Which of 9 crystals that contain mercury has a formation energy of −1.579 eV/atom, within 0.060 eV/atom? We calculate the formation energy for one candidate at a time, with PBEsol in VASP. Earlier calculations supply one number per candidate: its mean nearest-neighbour distance. The table gives these numbers.

```
candidate,structure,mean nearest-neighbour distance (Å)
Ag2HgI4,P-42m,2.792
MnHgSeS,R3m,2.566
HgBiS2,P3m1,2.576
Lu4MgHgS8,F-43m,2.546
AlGaHg2O4,P-3m1,2.062
Cu2HgSbS4,I-42m,2.345
ZnHg3Te3Se,P4/mmm,2.926
CdHgS2,Cm,2.531
MgHg2O3,P3m1,2.079
```

Earlier results for crystals that contain mercury show a pattern. Those with a larger mean nearest-neighbour distance mostly have a higher formation energy. This guides the choice of the next candidate. The first candidate is HgBiS2. Its formation energy comes out at −0.021 eV/atom. Too high. AlGaHg2O4 has a smaller mean nearest-neighbour distance, namely 2.062 Å, so it comes next. It gives −1.573 eV/atom. That matches the target of −1.579 eV/atom. The search ends here, after two runs.